For ZrHfO4 (P-4m2), where does the minimum optical phonon frequency hit 123.68 cm⁻¹, to within 4.00 cm⁻¹, as we vary the biaxial strain in the (001) plane? We find out with PBEsol in VASP. What we have to work with is a fixed set of settings, namely -1.6, -0.8, 0, +0.8 and +1.6 %.

Beginning at 0 %, the result is 98.33 cm⁻¹. That is too low, and from a single run we can't tell which way to move, so the second run goes at +1.6 %. It gives 49.14 cm⁻¹. The linear estimate from the last two runs is about -0.82 %. We take -0.8 %, as close as we can get, which gives 112.16 cm⁻¹. Following a straight line through the last two results lands us near -1.24 %. Running at the closest setting, -1.6 %, we get 121.72 cm⁻¹. So we have hit the target of 123.68 cm⁻¹ within the tolerance, and it took four runs in total.